The surface energy across films that contain zinc: locating a target value

We search 16 films that contain zinc for one with a surface energy of 1.00 J/m² within 0.08 J/m², calculating surface energy with LDA in CP2K for one candidate at a time.

The mean nearest-neighbour distance of the candidates, known from previous calculations, is listed below.

```
candidate           crystal structure   film  mean nearest-neighbour distance (Å)
Zn3Cd2Se2S3(11-20)                R3m  3.9 Å                                2.295
Zn2SeS(11-20)                     R3m  3.9 Å                                2.259
ZnCdSe2(010)                   Pmc2_1  7.2 Å                                2.464
MgZn2CdO4(010)                   Amm2  3.9 Å                                1.933
ZnCoAsBr(11-20)                   R3m  7.0 Å                                2.332
Zn3Hg2SeS4(010)                  Imm2  4.0 Å                                2.287
ZnNiAs2Te2(100)                Pmn2_1  8.7 Å                                2.418
ZnO(110)                  zinc blende  6.4 Å                                1.885
Zn2TeSe(11-20)                   P3m1  8.3 Å                                2.426
MgZnSeS(11-20)                   P3m1  6.1 Å                                2.344
ZnNi2Cu(110)                  Heusler  6.0 Å                                2.380
ZnS(10-10)                     P6_3mc  4.4 Å                                2.163
ZnCdTe2(11-20)                   P3m1  4.4 Å                                2.591
ScZnAlO4(11-20)                   R3m  6.5 Å                                1.860
ZnCo2Ge(110)                  Heusler  4.0 Å                                2.412
Ca2ZnN2(100)                   I4/mmm  3.6 Å                                1.959
```

For films that contain zinc, a lower surface energy is mostly found together with a larger mean nearest-neighbour distance, according to earlier results. Candidates are chosen accordingly.

The first candidate, Ca2ZnN2(100), gives a surface energy of 1.10 J/m². The next candidate, Zn2SeS(11-20), has a larger mean nearest-neighbour distance of 2.259 Å, chosen because the last result was too high. Its result is 0.48 J/m². The last value lies below the target. Moving to a smaller mean nearest-neighbour distance, ZnS(10-10) (2.163 Å) is calculated, and 1.03 J/m² is obtained. The crystal therefore matches the target of 1.00 J/m² within tolerance, after three runs.